## Tuning the volume per atom of GaN (zinc blende) by strain along [110] under uniaxial stress

The target is a volume per atom of 11.413 Å³ for GaN (zinc blende), with a tolerance of 0.009 Å³. We vary the strain along [110] under uniaxial stress and compute each setting with r2SCAN in VASP 6.6.1. The setup permits runs at -1.6, -0.8, 0, +0.8 and +1.6 %. No intermediate or further settings enter the calculation.

The first run, at 0 %, gives 11.438 Å³. So far the value is too high. We know that stretching a crystal usually gives it more volume. The next run therefore uses −1.6 % and returns 11.344 Å³. From a linear estimate through the last two points, the target lies at about −0.43 %. At the nearest setting, −0.8 %, we find 11.393 Å³. The search ends without a match. Settings −0.8 % and 0 % sit next to each other and their results enclose 11.413 Å³, yet both miss the tolerance. The nearer one is −0.8 % at 11.393 Å³. Interpolating linearly between them gives roughly −0.44 %.